Screening crystals that contain silicon for a target effective electron mass

Using SIESTA 5.4.2 with PBE+D3(BJ), we calculate the effective electron mass of 10 crystals that contain silicon, one at a time, until one reaches 0.37 mₑ within 0.02 mₑ. Structural relaxation was done separately, with PBE. For each candidate, the minimum direct gap is already known from earlier calculations:

```
candidate  structure  minimum direct gap (eV)
Si2GeN4           Pm                    3.518
SiGe5N8         R-3m                    2.069
SiSnC2          P3m1                    2.163
SnSiO4          Pmmm                    1.254
Si3Ge3N8          C2                    2.894
SiC              R3m                    2.941
SiGeO4            C2                    4.186
Si4SnC5         Imm2                    0.984
La3AgSiS7       P6_3                    2.059
SnSiO4        I4_1md                    1.925
```

We are guided by a trend from earlier results for crystals that contain silicon: a larger minimum direct gap mostly comes with a larger effective electron mass. The first candidate is SiGeO4, with an effective electron mass of 0.80 mₑ. The value is above the target. The next candidate should have a smaller minimum direct gap. SiSnC2 has 2.163 eV, and it gives 0.36 mₑ. That matches the target of 0.37 mₑ, so this is the crystal sought.